A screen of crystals that contain fluorine for a given volume per atom

The question here is which of the 10 crystals that contain fluorine comes to a volume per atom of 24.0 Å³, to within 0.4 Å³. Calculations are done one candidate at a time, with vdW-DF-cx in SIESTA 5.4.2. For reference, the mean atomic mass of every candidate is given below.

```
candidate  structure  mean atomic mass (u)
SrMgF4        P4/nmm                 31.32
SrCaF4        P4/nmm                 33.95
NbS2F           Amm2                 44.01
CaZrF6         Fm-3m                 30.66
SnF4          I4/mmm                 38.94
K2NiF6         Fm-3m                 27.88
Li4AgF5       I4/mmm                 23.06
CsSrF3          R-3c                 55.50
MgCoF4          Cmmm                 26.54
K2PdF4        I4/mmm                 37.23
```

Earlier results for crystals that contain fluorine show that those with a higher mean atomic mass mostly have a larger volume per atom, and this guided the choice of candidates.

A first calculation for K2NiF6 returns 15.0 Å³. To bring the value up, a candidate with a higher mean atomic mass is needed. NbS2F, whose mean atomic mass is 44.01 u, gives 24.0 Å³. The search ends with this crystal, whose result is within the tolerance.